### Adjustment of pressure to set the minimum direct gap of TaNbO5 (Pm)

The pressure at which TaNbO5 (Pm) has a minimum direct gap of 3.1 eV (tolerance 0.1 eV) is determined from a series of PBEsol calculations with VASP. Calculations are available only at 0, 2.5, 5 and 10 GPa.

Run 1: 0 GPa, result 2.5 eV.
The value from the first run, taken at the outermost setting, was too low. This left one side of the range open, and 5 GPa was tried next, with the result 2.8 eV.
The straight line through the previous two results meets the target at roughly 10.0 GPa, so the next run is at 10 GPa, the closest setting available. It gives 3.1 eV.
This satisfies the tolerance for the target value 3.1 eV, and the search ends after three runs.